Locating a target minimum direct gap among crystals that contain gallium

Calculations with r2SCAN in VASP 6.6.1, one candidate at a time, are to find which of 13 crystals that contain gallium has a minimum direct gap of 0.69 eV within 0.05 eV. The crystal structures had been relaxed beforehand with PBEsol.

Already known for each candidate is the mean atomic mass, listed as follows.

```json
[
  {"candidate": "Al4GaSb5", "structure": "Imm2", "mean atomic mass (u)": 78.6},
  {"candidate": "Al2GaInSb4", "structure": "Cm", "mean atomic mass (u)": 90.7},
  {"candidate": "GaInHgTe4", "structure": "Aem2", "mean atomic mass (u)": 127.9},
  {"candidate": "GaInAsP", "structure": "P3m1", "mean atomic mass (u)": 72.6},
  {"candidate": "Y2Sc3GaN6", "structure": "P3m1", "mean atomic mass (u)": 38.9},
  {"candidate": "ScGaCu2O4", "structure": "C2/m", "mean atomic mass (u)": 38.2},
  {"candidate": "Al3Ga4InSb8", "structure": "R3m", "mean atomic mass (u)": 90.5},
  {"candidate": "AlGa4P5", "structure": "I-4m2", "mean atomic mass (u)": 46.1},
  {"candidate": "NbGaO4", "structure": "C2/m", "mean atomic mass (u)": 37.8},
  {"candidate": "AlGa4As5", "structure": "Imm2", "mean atomic mass (u)": 68.0},
  {"candidate": "Ga2InN3", "structure": "I4/mmm", "mean atomic mass (u)": 49.4},
  {"candidate": "Mg4GaCuO6", "structure": "P2/m", "mean atomic mass (u)": 27.2},
  {"candidate": "Al2Ga2SbAs3", "structure": "Fmm2", "mean atomic mass (u)": 67.5}
]
```

Among crystals that contain gallium, a higher mean atomic mass has mostly come with a smaller minimum direct gap in earlier results, which guides the selection. For NbGaO4, the first candidate, the minimum direct gap comes out as 4.30 eV. Since the result is too high, Al2GaInSb4 is taken next, with its higher mean atomic mass of 90.7 u. It gives 0.80 eV. Since the result lies above the target, the next candidate should have a higher mean atomic mass. The choice is GaInHgTe4 (127.9 u), giving 0.66 eV. This is the crystal in question, and no further candidates need be examined.